The task is to find, among 13 crystals that contain oxygen, a crystal with an elastic constant C11 of 112.1 GPa give or take 8.0 GPa. We work through the candidates one by one, using MACE-MPA-0 in MACE 0.3.16. Earlier calculations give us a starting point: the formation energy of each candidate, shown in the table below.

| candidate | structure | formation energy (eV/atom) |
|---|---|---|
| InAuO | P4/mmm | -0.0301 |
| La5YO9 | R3 | -3.5962 |
| SrRuO3 | cubic perovskite | -1.8897 |
| SrCaTi2O6 | Fm-3m | -3.2622 |
| LiPb2BiO6 | R3 | -1.2439 |
| Zr3NbO8 | I4/mmm | -3.1972 |
| LaTiAl2O6 | P-3m1 | -3.0209 |
| BaMgPt6O8 | Pm-3 | -1.0591 |
| Ag2HgO2 | I4/mmm | -0.1853 |
| Sr2ZnTeO6 | Fm-3m | -2.1554 |
| BaSnSO2 | P4/mmm | -1.7059 |
| RbLaGe2O6 | P4/mmm | -2.1958 |
| NaLiIn2O2 | P4/mmm | -1.1121 |

Earlier results show that, for crystals that contain oxygen, the elastic constant C11 is mostly lower where the formation energy is higher. This is the rule we use to pick candidates.

Starting with SrCaTi2O6, we find an elastic constant C11 of 323.0 GPa.

The value lies above the target, so we turn to NaLiIn2O2, whose formation energy of -1.1121 eV/atom is higher. It comes out at 111.2 GPa.

This is the crystal we were looking for.